At which biaxial strain in the (111) plane does the maximum atomic spin moment of AlFe3 (Fm-3m) come to 2.36 μB, within 0.01 μB? This is determined here with PBEsol calculations carried out in FLEUR. Runs can be carried out only at -2, -1, 0, +1 and +2 %, so the answer has to be found among these settings.

The initial run is made at 0 % and gives 2.33 μB. Because the result is too low and a single run cannot reveal the direction to take, a further calculation follows at -2 %. It gives 2.27 μB. By a linear estimate from the two most recent runs, the target lies at about +1.0 %. The calculation at the nearest available setting, +1 %, gives 2.36 μB. With this result the target of 2.36 μB is met within the tolerance, and the search ends.